We look for the pressure at which TlPbI2Br (Pmmm) has a lattice parameter b of 5.55 Å (to within 0.01 Å), using PBEsol in VASP. Runs can be performed at 0, 0.5, 1, 1.5 and 2 GPa, but not at any intermediate setting.

Starting at 1 GPa, we obtain 5.61 Å. So far the value is too high. We know that pressure usually shortens the lattice parameters, so the search continues with 1.5 GPa and obtains 5.58 Å.

The last two runs suggest, on a straight line, a setting of about 2.00 GPa. We use 2 GPa and get 5.55 Å. This matches the target of 5.55 Å within the tolerance, so the search ends.

All the runs described above appear in the following table, in the order in which they were made.

| pressure (GPa) | b (Å) |
|---|---|
| 1 | 5.61 |
| 1.5 | 5.58 |
| 2 | 5.55 |